# Matching a required density of states near the Fermi level within a set of films with (010) faces

This record covers a search among 15 films with (010) faces for a density of states near the Fermi level of 0.80 states/eV per atom within 0.04 states/eV per atom. The density of states near the Fermi level of each candidate was calculated individually, using PBEsol in Quantum ESPRESSO. The table below records the mean nearest-neighbour distance of each candidate, as obtained in earlier calculations.

| candidate | crystal structure | film | mean nearest-neighbour distance (Å) |
|---|---|---|---|
| Ti2NbW3C6(010) | C2/m | 13.8 Å | 2.118 |
| HfTi2CN2(010) | Imm2 | 8.7 Å | 2.077 |
| NbW2Mo2(010) | Fmm2 | 9.0 Å | 2.680 |
| TiW3(010) | Cmmm | 4.5 Å | 2.572 |
| HfTiC(010) | Cmmm | 11.5 Å | 2.152 |
| TiMo2(010) | P2_1/m | 4.4 Å | 2.507 |
| ZrTi3N4(010) | C2/m | 4.6 Å | 2.043 |
| BaSr(010) | Cmmm | 16.8 Å | 4.092 |
| Zr2Ti2CrN5(010) | Immm | 4.4 Å | 2.090 |
| BaAl2In2(010) | Imm2 | 7.1 Å | 2.920 |
| ZrTiSi4(010) | Amm2 | 7.2 Å | 2.488 |
| TiPtSi2(010) | P2_1/m | 7.4 Å | 2.455 |
| TaNb2N3(010) | Amm2 | 5.9 Å | 2.102 |
| Zr2HfN3(010) | Immm | 9.1 Å | 2.194 |
| ZrHf4N5(010) | Immm | 4.5 Å | 2.206 |

Among films with (010) faces, earlier data showed mean nearest-neighbour distance and density of states near the Fermi level mostly rising together: a larger mean nearest-neighbour distance usually meant a higher density of states near the Fermi level. Candidates were picked accordingly. The search started with ZrTiSi4(010), which gave 0.64 states/eV per atom. The value was below the target. NbW2Mo2(010) followed, with a larger mean nearest-neighbour distance of 2.680 Å, and yielded 0.83 states/eV per atom. This crystal satisfied the criterion, and the search was closed.